We look for the biaxial strain in the (100) plane that brings the volume per atom of TiVO4 (Cmmm) to 10.214 Å³, within 0.020 Å³, using MACE-MPA-0 calculations in MACE. We can compute the crystal only at -2.4, -1.6, -0.8 and 0 %.

The first run, at −1.6 %, gives 10.332 Å³.

The current value is too high. It is known that stretching a crystal usually gives it more volume, so the search shifts to −2.4 % and finds 10.204 Å³.

The run at −2.4 %, with 10.204 Å³, meets the target of 10.214 Å³. The search takes two runs.